Finding the pressure that gives Ti2HgN2 (P4mm) a chosen lattice parameter a

At what pressure does the lattice parameter a of Ti2HgN2 (P4mm) reach 3.853 Å, to within 0.004 Å? We answer this with calculations using AM05 in SIESTA 5.4.2. We can carry out runs at 0, 5, 10 and 15 GPa and at no other settings.

The search opens with a run at 0 GPa, which gives 3.883 Å. So far the value is too high. Physics gives a clear hint here: pressure usually shortens the lattice parameters. Following that hint, we move to 5 GPa and obtain 3.854 Å. This meets the tolerance, and no further runs are needed.